## CuSn (NiAs type): which strain along [0001] under uniaxial stress gave the maximum zone-centre phonon frequency without LO shift we were after

We wanted to find the strain along [0001] under uniaxial stress at which CuSn (NiAs type) had a maximum zone-centre phonon frequency without LO shift of 239.8 cm⁻¹, give or take 1.0 cm⁻¹. For that we ran PBEsol in the unnamed plane-wave code. Only the settings -0.5, 0, +0.5 and +1 % are admissible for the calculations.

We opened with a run at -0.5 %. It returned 243.6 cm⁻¹.

That first run, at the outermost setting, gave a value that was too high. Nothing lay past it, so we went the other way to 0 %, and the result was 237.7 cm⁻¹.

So the search ended without a setting that hit 239.8 cm⁻¹. The results for -0.5 % and 0 % sat on either side of it, and no setting lay between those two. Neither was within the tolerance. The nearer was 0 %, giving 237.7 cm⁻¹. By linear interpolation the target would have been reached at about -0.18 %.